## The pressure at which CoSi2 (fluorite) attains a given maximum zone-centre phonon frequency without LO shift

For CoSi2 (fluorite), the aim is a maximum zone-centre phonon frequency without LO shift of 380 cm⁻¹, within 2 cm⁻¹, by adjusting the pressure. Each run is calculated with PBEsol in Quantum ESPRESSO. Runs could be performed at 0, 3, 6 and 12 GPa and at no other settings.

At 0 GPa, the first run yields 344 cm⁻¹. The first run, at the extreme end of the available settings, gives a value below the target, so only the settings on one side remain. The next is 3 GPa, which gives 354 cm⁻¹.

A linear estimate from the last two runs puts the target near 10.8 GPa. The closest setting available is 12 GPa, which gives 381 cm⁻¹. This is close enough to the target, and three runs suffice.